## Tuning the uniaxial stress of Ti3Al2Ni3 (Pm) by strain along [001] under uniaxial stress

Calculations with MEAM, done in LAMMPS, are used to find the strain along [001] under uniaxial stress at which the uniaxial stress of Ti3Al2Ni3 (Pm) comes to -4.229 GPa, within a tolerance of 0.400 GPa. For reference, the available settings are -2, -1, +1 and +2 %, and no others.

Starting at -1 %, the calculation gives -1.976 GPa. A value that is too high calls for a change of setting, and more stretching needs more tensile stress. The next choice is -2 %, with a result of -4.277 GPa. That is close enough to the target of -4.229 GPa, and the search stops here. The exact target of -4.229 GPa would lie at about -1.98 %, by interpolation between the runs.